At what strain along [0001] under uniaxial stress does Ti2Si3C5 (P3m1) have a transverse strain of 0.24 %, within 0.02 %? PBEsol runs in VASP are used to find out. The available settings are -1, -0.5, +0.5 and +1 %, and nothing in between can be run.

Run one: +0.5 %, giving -0.12 %. So far the result is too low, and a crystal that is stretched in one direction usually shrinks across it. That points to -1 %, which gives 0.25 %. Here the search ends, since the result is within the tolerance.